**Determination of the pressure at which ZnTe (wurtzite) attains a specified minimum direct gap**

Calculations with PBEsol in VASP are carried out at several values of the pressure until the minimum direct gap of ZnTe (wurtzite) lies within 0.020 eV of 1.396 eV. The settings open to calculation are restricted to 0, 1.5, 3 and 6 GPa.

The initial run is made at 6 GPa and gives 1.641 eV. At the extreme setting used first, the value was too high. This leaves only the settings on one side to be tried. The run at 1.5 GPa gives 1.401 eV. The result meets the target within the tolerance, and the search stops here, after two runs.